# Finding the biaxial strain in the (001) plane at which SrCaTi2O6 (I-42m) reaches a target minimum direct gap

Which biaxial strain in the (001) plane gives SrCaTi2O6 (I-42m) a minimum direct gap of 2.677 eV, to within 0.010 eV? This is determined by calculations with r2SCAN in the unnamed plane-wave code. The choice of setting is restricted to -3.6, -2.4, -1.2 and 0 %.

The first run, at 0 %, gives 2.602 eV.

Because the first run sat at the edge of the range and its value was too low, the search can only move in one direction. -1.2 % is next and yields 2.682 eV. This is within the tolerance, and the search ends after two runs.